The aim is to find the strain along [010] under uniaxial stress at which the minimum direct gap of HfSnS3O (Cm) reaches 1.580 eV, within 0.007 eV. This is determined by calculations with GLLB-SC in GPAW. The calculations used structures previously relaxed with r2SCAN. Runs can be performed at 0, +1.2, +2.4 and +3.6 %, and at no other setting.

The first run, at +1.2 %, gives 1.535 eV. This is below the target, and a single run does not show which way to go, so a second run is made at +3.6 %. It gives 1.623 eV. A straight line through the last two runs reaches the target at about +2.4 %. The nearest available setting is +2.4 %, which gives 1.580 eV. The deviation from the target is within the tolerance. The search therefore ends.